### Search among crystals of space group I-42d for a given minimum direct gap

Question: which of the 8 crystals of space group I-42d has a minimum direct gap of 3.173 eV, within 0.100 eV? The minimum direct gap is calculated with G0W0@PBE in VASP, one candidate at a time. Before these calculations, the structures had been relaxed with PBEsol. The table gives the known mean atomic mass of each candidate.

```
candidate  mean atomic mass (u)
RbInS2                    66.10
GeO2                      34.88
LiAlTe2                   72.28
ScInN2                    46.95
SiO2                      20.03
LiInTe2                   94.24
BeSiN2                    16.28
SnO2                      50.24
```

The choice is guided by earlier results for crystals of space group I-42d, in which those with a higher mean atomic mass mostly have a smaller minimum direct gap. Run 1, GeO2: 6.750 eV. Above the target, so the choice moves to a higher mean atomic mass. LiAlTe2 (72.28 u) gives 3.229 eV. The result matches the target 3.173 eV, so this is the crystal looked for. The search stops after two runs.